### Which biaxial strain in the (010) plane yields the wanted volume per atom in Ni6Pd (Immm)

Which biaxial strain in the (010) plane gives Ni6Pd (Immm) a volume per atom of 11.151 Å³? A deviation of up to 0.008 Å³ is accepted. The volume per atom is calculated with PBEsol in VASP. Calculations can be done for -0.8, 0, +0.8 and +1.6 % and for no other setting.

The first run, at 0 %, gives 11.046 Å³.

The result is too low, and stretching a crystal usually gives it more volume. So +1.6 % is the next setting. It yields 11.155 Å³. This meets the target, 11.151 Å³, within the tolerance. The search took two runs.